This section seeks the share of P replaced by As that brings the volume per atom of BP (zinc blende) to 12.56 Å³ within 0.05 Å³, using a series of GFN1-xTB calculations in tblite. The set of settings at which calculations were possible is limited to 0, 25, 50, 75 and 100 %.

The starting point is 25 %, for which the calculation returns 12.26 Å³. Being too low, the first value calls for a second run, since the appropriate direction cannot be inferred from one result. At 75 %, the value is 12.80 Å³. The last two results, joined by a straight line, indicate a setting of about 53 %. The next run uses the closest available value, 50 %, and gives 12.53 Å³. This value meets the target of 12.56 Å³ within the tolerance, so no further runs are required.